We screen 9 point defects in crystals that contain silicon for a maximum gap near the Fermi level of 3.65 eV, with a tolerance of 0.10 eV. Each calculation uses PBEsol in Quantum ESPRESSO and treats a single candidate.

Known values of the distance to the site's neighbours, from earlier calculations, are listed for each candidate in the table.

```
candidate	crystal structure	defect	mean distance to neighbours (Å)
Si3Ge7	Imm2	P-doped, cell of 30 atoms	2.3923
ZnSiO3	R32	Al-doped, cell of 40 atoms	1.9194
SiGeN2O	Cm	F-doped, cell of 30 atoms	1.8198
Si5GeN8	I-4	6.25% S	2.1987
Si3N4	I-43d	6.25% O	1.8189
ZrSiC2	R3m	25% Sb	2.1512
SiC	P6_3mc	4.17% As	2.2129
ZrSiO4	I4_1/a	V-doped, cell of 24 atoms	2.1081
Si4SnC5	P3m1	Ge-doped, cell of 30 atoms	1.9963
```

Earlier results for point defects in crystals that contain silicon show that a larger distance to the site's neighbours mostly goes with a smaller maximum gap near the Fermi level. This trend guides the choice of candidates.

The search begins with P-doped Si3Ge7. Its maximum gap near the Fermi level is 0.31 eV. This falls short of the target. The next candidate has a smaller distance to the site's neighbours. We choose Al-doped ZnSiO3, with 1.9194 Å, which yields 3.31 eV. By a linear estimate, the target corresponds to a distance to the site's neighbours of about 1.8658 Å. F-doped SiGeN2O, at 1.8198 Å, is the nearest remaining choice. It yields 3.27 eV. F-doped SiGeN2O does not follow the trend. Its result moves away from the target, so the distance to the site's neighbours is not the sole guide. The search goes on. Since the value is below the target, we try Si3N4 with 6.25% O, with a smaller distance to the site's neighbours of 1.8189 Å. This gives 3.63 eV. This lies within the tolerance, so this crystal is the one looked for.